The question: at which share of P replaced by As does the volume per atom of Al2In2SbP3 (Amm2) reach 25.43 Å³, within 0.10 Å³? Calculations with PET-OMAD-S in UPET 0.3.1 answer it. Only the settings 0, 33.3, 66.7 and 100 % are open to us.

First run: at 66.7 %, the result is 26.20 Å³. Too high so far. We cannot yet tell which way to move. The second run, at 0 %, yields 24.80 Å³. Fitting a straight line to the last two runs gives about 30 %. So the next run is at 33.3 %. It gives 25.49 Å³. That result is close enough to the target of 25.43 Å³. The search stops here.